Which of the crystals that contain aluminium has the wanted minimum direct gap?

We look for a minimum direct gap of 4.015 eV, to within 0.100 eV, among 12 crystals that contain aluminium, calculating the candidates one by one with r2SCAN in GPAW.

Before starting, we gather the volumes per atom of the candidates from earlier calculations, as shown in the table below.

| candidate | structure | volume per atom (Å³) |
|---|---|---|
| CaZrAl2O6 | R32 | 9.877 |
| LuAlO3 | P6_3/mmc | 11.355 |
| AlGaSbAs | P3m1 | 25.795 |
| AlGaSe2 | I4/mcm | 23.648 |
| AlBiO3 | R3m | 11.320 |
| Ga3AlAs4 | P-43m | 22.912 |
| TaAlO4 | Cmmm | 10.361 |
| Sc2AlInN4 | I-4m2 | 11.056 |
| InAlSb2 | P-4m2 | 32.062 |
| Al3BN4 | P-43m | 9.252 |
| AlGa4Sb5 | Imm2 | 28.836 |
| Al2CuAsSe2 | I-4m2 | 22.124 |

To choose the next candidate, we rely on a trend seen in earlier results for crystals that contain aluminium: a larger volume per atom mostly comes with a smaller minimum direct gap.

For the first candidate, TaAlO4, the calculation gives 2.427 eV. Too low, so we move to a smaller volume per atom and try Al3BN4 (9.252 Å³). Its result is 4.013 eV. The value agrees with the target within the tolerance, and the search is complete after two runs.